Suppose we need a crystal with an elastic constant C11 of 329 GPa, within 10 GPa, from a set of 12 crystals that contain titanium. Calculations with PET-MAD-S 1.6 in UPET 0.3.1 are done for one candidate after another. Earlier calculations provide the formation energy of each candidate, and we list these values here.

| candidate | formation energy (eV/atom) |
|---|---|
| TiSi5N8 (I-4) | -1.2199 |
| Ti2P4Te (P-6m2) | -0.0069 |
| Ti3Al2W3C4 (P-3m1) | -0.5324 |
| Ti4Al3 (P6/mmm) | -0.3871 |
| Ti2GeSnC2 (P3m1) | 0.1155 |
| Hf2TiC3 (P-3m1) | -1.0779 |
| ScTiCN (R3m) | -1.5024 |
| HfTiH4 (R-3m) | -0.5066 |
| HfTi2N3 (I4/mmm) | -1.9595 |
| Ti2V2WC5 (R3m) | -0.6407 |
| TiVC (R3m) | -0.6624 |
| Ti3SiGe2 (P6_3/mmc) | -0.5017 |

In earlier results for crystals that contain titanium, the formation energy and the elastic constant C11 mostly move in opposite directions, those with a higher formation energy having a lower elastic constant C11. We follow this trend in choosing.

1. Starting with Hf2TiC3, we obtain 459 GPa.
2. This is too high, so we turn to a crystal with a higher formation energy: Ti3SiGe2, with -0.5017 eV/atom. It gives 141 GPa.
3. A linear estimate from the last two results suggests a formation energy near -0.8423 eV/atom. The closest remaining candidate is TiVC, at -0.6624 eV/atom, which yields 332 GPa.

This crystal is the one we were looking for, found after three runs.